Using PBE in CP2K, candidates from 8 crystals with the Heusler structure are calculated one after another until one has a density of states near the Fermi level of 0.466 states/eV per atom, within 0.030 states/eV per atom. All crystal structures had first been relaxed with r2SCAN.

Already available for all candidates is the mean atomic mass:

```
candidate  mean atomic mass (u)
TiTaCu2                   88.98
TiTaMo2                  105.18
TiZnAg2                   82.25
TiZnPt2                  125.85
ZrAlCu2                   61.32
AlCu2Ru                   63.79
AlCu2Pt                   87.29
TiTaNb2                  103.66
```

Among crystals with the Heusler structure, a higher mean atomic mass has mostly gone with a higher density of states near the Fermi level in earlier results, and the choice follows this. TiZnPt2 is run first and yields 0.690 states/eV per atom. The result exceeds the target, so the search moves to a lower mean atomic mass: TiTaMo2 (105.18 u) yields 1.186 states/eV per atom. Against the rule of thumb, TiTaMo2 moved the result away from the target, so mean atomic mass alone does not decide. The search continues. Since the value is above the target, the next choice is TiZnAg2, whose mean atomic mass is lower at 82.25 u. The result is 0.481 states/eV per atom. With this result the search is complete: this crystal meets 0.466 states/eV per atom.